Matching a target bulk modulus within a set of crystals of space group Cm that contain phosphorus

Sought: which of 12 crystals of space group Cm that contain phosphorus has a bulk modulus of 62.6 GPa, within 0.8 GPa. The bulk modulus is calculated with PET-OMAD-S in UPET 0.3.1, one candidate at a time. Known volume per atom of the candidates, from previous calculations:

\begin{tabular}{lr}
\hline
candidate & volume per atom (Å³) \\
\hline
Al4GaInP6 & 21.1 \\
Al7InAs3P5 & 21.9 \\
Al4SbAsP2 & 23.0 \\
Al5Ga3As4P4 & 22.0 \\
AlGaIn4AsP5 & 24.0 \\
AlGaSbP & 24.2 \\
Ga6Sb5P & 26.9 \\
AlGaIn2As3P & 24.7 \\
Ga4SbAsP2 & 22.7 \\
In4SbAsP2 & 28.2 \\
Ga3SbAsP & 23.5 \\
Ga3In3Sb2AsP3 & 25.8 \\
\hline
\end{tabular}

The choice was guided by earlier results for crystals of space group Cm that contain phosphorus: where the volume per atom is larger, the bulk modulus is mostly lower. The first candidate is Al5Ga3As4P4, with a bulk modulus of 66.4 GPa. Too high. Next comes Al4SbAsP2, whose volume per atom is larger (23.0 Å³). Result: 68.9 GPa. Contrary to the rule of thumb, the value for Al4SbAsP2 lies further from the target. Evidently more than the volume per atom matters. The search proceeds. Since the last value exceeds the target, a candidate with a larger volume per atom is chosen. AlGaIn2As3P (24.7 Å³) gives 61.6 GPa. A linear estimate from the last two results places the target near a volume per atom of 24.5 Å³. The closest remaining candidate, AlGaSbP at 24.2 Å³, gives 62.2 GPa. This crystal matches the target, so the search is stopped. Total: four runs.